## Finding the share of Si replaced by Al that gives CoSiGe (P4/nmm) a target volume per atom

The aim is to find the share of Si replaced by Al at which CoSiGe (P4/nmm) has a volume per atom of 13.488 Å³ (tolerance 0.050 Å³). Calculations were run with PBEsol in VASP 6.6.1. The available settings are limited to 0, 25, 50, 75 and 100 %.

A first calculation at 75 % returns 14.205 Å³. Too high so far. To establish the direction, a second point is taken at 50 %, which yields 13.895 Å³. On a straight-line estimate the target falls at about 17 %, so the next run is at the nearest setting, 25 %. It gives 13.668 Å³. The last two runs, joined by a straight line, point to about 5 %. Taking the nearest available setting, 0 %, gives 13.509 Å³. As this is close enough to the target of 13.488 Å³, no further runs were needed.